### Selecting from crystals of space group Pm by band gap

Using AM05 in VASP 6.6.1, we calculate the band gap of 11 crystals of space group Pm one at a time until we find one that reaches 1.18 eV within 0.05 eV. The geometries entering these calculations come from a prior relaxation with PBEsol.

To steer the search we use the mean atomic mass, which is already known for every candidate, as shown in the table below.

| candidate | mean atomic mass (u) |
|---|---|
| PtRuSiGe | 99 |
| In2CuAgPd4 | 103 |
| CoNiPd2Ge4 | 78 |
| YAlGa2P4 | 47 |
| YAlGa2As4 | 69 |
| AlGa2BAs2N2 | 44 |
| YAlGa2N4 | 39 |
| Ti2NbWO8 | 42 |
| TaVO5 | 45 |
| YAl4Ga4InN10 | 37 |
| Si2GeSnC4 | 37 |

Since earlier results for crystals of space group Pm mostly pair a higher mean atomic mass with a smaller band gap, we can use the mean atomic mass to steer the search among these candidates. The search opens with YAlGa2As4, whose calculated band gap is 0.23 eV. Since the value is too low, the search turns to a lower mean atomic mass, choosing YAl4Ga4InN10 (37 u). It gives 1.17 eV. Since this is within the tolerance of the target, this crystal is the one we were looking for.